**Finding the strain along [010] under uniaxial stress that gives Al2Ga3InN6 (Cm) a chosen mean nearest-neighbour distance**

For Al2Ga3InN6 (Cm), the mean nearest-neighbour distance depends on strain along [010] under uniaxial stress. Which value gives 1.9555 Å, within 0.0004 Å? PBE calculations in the unnamed code decide. The choice of settings is fixed. Calculations can be done at -1, 0, +1 and +2 %, and at no other values.

We start at 0 %. The result is 1.9503 Å.

Here the result is too low. It is known that stretching a crystal usually moves its atoms apart. Following this, we try +2 %. It yields 1.9555 Å. The result matches 1.9555 Å within the tolerance. We stop here.